To find the biaxial strain in the (0001) plane at which Hf5Al2C3 (R-3m) has a mean nearest-neighbour distance of 2.427 Å (within 0.001 Å), I ran a series of PBE calculations in Quantum ESPRESSO. The available settings are limited to 0, +0.5, +1 and +1.5 %, so the answer has to be taken from among these.

At 0 %, the calculation gives 2.413 Å. At this point the result is too low. It is known that stretching a crystal usually moves its atoms apart, so the search moves to +1 %. This gives 2.423 Å. A straight line through the last two runs reaches the target at about +1.40 %. The nearest available setting is +1.5 %, which gave 2.427 Å. That is close enough to the target of 2.427 Å, and the search concludes after three runs.